This search looked for the biaxial strain in the (001) plane at which MgCuSb (half-Heusler) had a density of 6.10 g/cm³, within 0.02 g/cm³. All runs used LDA in SIESTA. Calculations were possible only at -1.5, 0, +1.5 and +3 %, so the search was restricted to these settings.

We started at 0 %, which gave 6.04 g/cm³. Because stretching a crystal usually lowers its density, a value that was too low pointed towards -1.5 %. The run at -1.5 % gave 6.14 g/cm³. The results for -1.5 % and 0 % lay on opposite sides of 6.10 g/cm³, and these two settings are next to each other in the list, so no further setting was left to try. Neither result was within the tolerance. The closest was -1.5 %, giving 6.14 g/cm³, and a straight-line estimate between them came to about -0.9 %.